Which of 12 crystals of three elements has an effective hole mass of 2.22 mₑ within 0.06 mₑ? Candidates calculated in turn with r2SCAN+rVV10 using the unnamed plane-wave code.

Known values of minimum direct gap from previous calculations, per candidate:

```
candidate,minimum direct gap (eV)
AgPN2 (I-42d),3.10
Ge2SeS (Pmn2_1),1.26
MgSiO3 (R3c),6.58
TiSiS4 (P-4m2),1.56
Ga4As3P (Amm2),1.29
Si7GeC8 (R3m),3.16
CdSnO2 (P4mm),1.25
AlGa5As6 (R3),1.13
Be3CdO4 (I-42m),3.74
Ga3AlN4 (P3m1),2.80
ZnSnO2 (P2_1/m),1.73
Hf3TiS8 (P-3m1),0.72
```

Earlier results for crystals of three elements show that a larger minimum direct gap mostly goes with a larger effective hole mass. This guides the choice of candidates here.

First candidate: TiSiS4. Effective hole mass: 1.08 mₑ. This is too low, so the next candidate has a larger minimum direct gap: Be3CdO4, with 3.74 eV. It gives 2.24 mₑ. This is the crystal sought. Search closed.